Goal: find the share of Si replaced by Zr at which the mean nearest-neighbour distance of SiS2 (CdI2 type) is 2.3761 Å, give or take 0.0100 Å. The calculations are done with r2SCAN+D3(BJ) in VASP 6.6.1. Only a fixed set of settings is available for runs, namely 0, 25, 50, 75 and 100 %.

We start at 25 % and get 2.3511 Å. That is too low, and from one run we cannot tell which way to go, so the second run is at 75 %. It gives 2.4331 Å. A linear estimate from the last two runs gives about 40 %. The nearest setting we can use is 50 %, and it gives 2.3826 Å. With 2.3826 Å at 50 %, we are within range of 2.3761 Å. The search needed three runs.